A search was made for the strain along [001] under uniaxial stress at which the density of AgMo (Cmmm) equals 10.176 g/cm³ to within 0.006 g/cm³, using PBE as implemented in ABINIT 10.8.3. Calculations are available only at -1, 0, +1 and +2 %, so the search is confined to these settings.

Starting at -1 %, the calculation gives 10.302 g/cm³. It is known that stretching a crystal usually lowers its density. As the result so far was too high, the search continued with 0 %, yielding 10.261 g/cm³. From the last two runs, a linear estimate puts the target at roughly +2.1 %. The closest setting that can be used is +2 %, where the value is 10.177 g/cm³. This is close enough to the target of 10.176 g/cm³, and the search ended after three runs.